Here the question is at what strain along [1-100] under uniaxial stress the volume per atom of Cd3Cu2P10 (R3m) comes to 19.989 Å³ within 0.009 Å³, and it is answered by PET-OMat-S calculations run in UPET. Only the settings -1, -0.5, 0, +0.5 and +1 % were accessible in the calculations.

A value of 19.894 Å³ is obtained in the first run, at 0 %. Given that stretching a crystal usually gives it more volume, and that the value so far is too low, the next setting is +1 %. It gives 19.988 Å³. The result meets the target of 19.989 Å³ within the tolerance, which ends the search.